We look for the share of Mg replaced by Zn that brings the heat capacity at 300 K of MgO (rock salt) to 21.57 J/(K·mol of atoms), with a tolerance of 0.20 J/(K·mol of atoms), using PET-OMAD-S calculations in UPET. The runs are restricted to 0, 25, 50, 75 and 100 %, and no other settings can be used.

We start at 25 %, which gives 19.83 J/(K·mol of atoms). The value is too low. A second run, at 50 %, is needed to see which direction helps, and it gives 20.73 J/(K·mol of atoms). From a straight line through the two most recent points, the target lies near 73 %. At 75 %, the nearest available setting, the result is 21.64 J/(K·mol of atoms). The target of 21.57 J/(K·mol of atoms) is met within the tolerance, and the search ends here.